Using PBEsol in VASP 6.6.1, we compute the ionisation energy of 11 films with (110) faces one by one until a candidate reaches 3.8 eV within 0.1 eV. For each candidate, the band gap is known from earlier calculations, as the following table shows.

```
candidate      crystal structure                     film  band gap (eV)
SiS2(110)                  I-42d                    9.5 Å          2.398
AlAgS2(110)                I-42d                    9.9 Å          2.024
Sc3Ga2N5(110)             I4/mmm                    4.4 Å          0.502
Mg3BN3(110)               P4/mmm                    8.7 Å          0.504
SrTe(110)              rock salt                   11.7 Å          1.330
Be3Te2Se(110)                  –  12 Å, Se at the surface          1.560
CdSe(110)            zinc blende                   17.2 Å          0.968
AlGaO3(110)                 C2/m                    8.7 Å          2.631
CdO(110)             zinc blende                    3.6 Å          1.029
MgS(110)               rock salt                   20.1 Å          1.756
K2NaF3(110)                    –  11 Å, Na at the surface          4.720
```

The choice follows a trend from earlier results: among films with (110) faces, a larger band gap mostly comes with a higher ionisation energy. The first candidate is CdO(110), whose ionisation energy comes out at 5.8 eV. A smaller band gap should lower the result, so we calculate Sc3Ga2N5(110), with 0.502 eV, and find 3.9 eV. With this result inside the tolerance, the search identifies this crystal and concludes after two runs.